The task is to find the share of Sc replaced by Al at which Sc5InN6 (C2/m) has a band gap of 4.364 eV, within 0.100 eV. The runs use mBJ in VASP 6.6.1. All structures come from an earlier relaxation with PBE, a different method. Runs can be done only at 0, 20, 60, 80 and 100 %.

Starting at 80 %, the result is 3.288 eV.

Too low so far. A second run at 100 %, needed to see the direction, gives 4.418 eV. That result is close enough to the target of 4.364 eV, and the search stops after two runs.